Mn2HgSn (Pmmm): matching a target volume per atom by varying the biaxial strain in the (100) plane

The question was at which biaxial strain in the (100) plane the volume per atom of Mn2HgSn (Pmmm) reached 18.057 Å³, within 0.040 Å³. We answered it with PBE calculations in the unnamed plane-wave code. We could run the calculations at 0, +1.5, +3 and +4.5 % and at no other settings.

At +3 %, the first run gave 18.551 Å³. The current value was too high. The next step followed from the fact that stretching a crystal usually gives it more volume. We chose +1.5 %. It gave 18.273 Å³.

Fitting a straight line to the last two points gave about +0.3 %. At 0 %, the nearest available setting, the value was 18.032 Å³. This was within the tolerance. The search stopped.